Using WC in Quantum ESPRESSO 7.5, we calculate the Fermi velocity of 9 crystals of space group P4/mmm one at a time until one reaches 9.10 ×10⁵ m/s, within 0.20 ×10⁵ m/s. All structures had been relaxed with r2SCAN before the properties were calculated with a different method.

What we know beforehand is the mean atomic mass of every candidate, listed here:

```
candidate  mean atomic mass (u)
TiVCN                     31.21
LiMgH2                     8.32
Sc2PtIr                  119.30
TaVRu2                   108.51
LiCdH2                    30.34
ZnPbTeS                  108.06
ZrTiN2                    41.78
LiZnH2                    18.58
FeNiPt2                  126.17
```

To decide which candidate to try, we rely on earlier results for crystals of space group P4/mmm, in which those with a higher mean atomic mass mostly have a lower Fermi velocity.

The first candidate is ZnPbTeS, whose Fermi velocity comes out at 5.32 ×10⁵ m/s. Since the result is below the target, we turn to a crystal with a lower mean atomic mass, namely LiZnH2 (18.58 u). It gives 9.23 ×10⁵ m/s. This crystal satisfies the target of 9.10 ×10⁵ m/s, which ends the search.